Which of 11 crystals of three elements has a volume per atom of 16.7 Å³, within 0.6 Å³? I calculate the volume per atom with PBE in VASP 6.6.1, one candidate at a time. The mean atomic mass is known for all candidates. The table below shows it.

```
candidate         mean atomic mass (u)
S3N2O (P6/mmm)                    23.4
KSc3Si4 (Im-3m)                   35.8
Be3CdS4 (P-4m2)                   33.5
Zn2BeO3 (P3m1)                    31.3
TiPdSe2 (P4/mmm)                  78.1
MgTi2N2 (P-3m1)                   29.6
ZrMo2C2 (P4/mmm)                  61.4
TaAl2F (P6/mmm)                   63.5
ZrGa2S2 (P4/mmm)                  59.0
Cd5HgTe6 (P-4m2)                 127.4
Si2Te4S (P6/mmm)                  85.5
```

Earlier results for crystals of three elements show that those with a higher mean atomic mass mostly have a larger volume per atom. I use this to choose the next candidate. The first candidate is S3N2O, and its volume per atom comes out as 12.7 Å³. I need a higher value, so I go to a crystal with a higher mean atomic mass. For KSc3Si4, with 35.8 u, I get 19.9 Å³. By a straight line through the two latest results, the target should lie at a mean atomic mass near 30.3 u. The remaining crystal closest to this is MgTi2N2 (29.6 u). Its result is 14.6 Å³. Too low. The next candidate should have a higher mean atomic mass, so I pick Be3CdS4 (33.5 u), which gives 17.0 Å³. It matches the target of 16.7 Å³ within the tolerance, so this is the crystal I was looking for.